Using optB88-vdW in SIESTA, we vary the shear strain between [0001] and [1-100] for WN (WC type) until its Fermi velocity comes to 6.76 ×10⁵ m/s, within 0.03 ×10⁵ m/s. The set of possible settings is limited to 0, +2.25, +4.5 and +6.75 %.

Starting at 0 %, we get 6.91 ×10⁵ m/s. Starting from an extreme setting gave a value that is too high. That leaves settings on one side only, and the next run, with +2.25 %, gives 6.77 ×10⁵ m/s. This result is close enough to 6.76 ×10⁵ m/s, so we stop here.